# Search over pressure for a target change in volume per atom of SiC2N4 (Pn-3m)

The aim was to find the pressure at which the change in volume per atom of SiC2N4 (Pn-3m) reached -2.68 %, within 0.10 %. This was determined by calculations with PBEsol in VASP. No settings other than 1, 2, 3 and 4 GPa could be used for the runs.

The search began at 2 GPa, where the result was -1.79 %. The value was above the target. To establish the direction of change, a second run was made at 4 GPa, and it gave -3.43 %. A linear estimate from the last two runs placed the target near 3.1 GPa. The run was made at the closest available setting, 3 GPa, and gave -2.62 %. The value was within the tolerance, so the search concluded after three runs.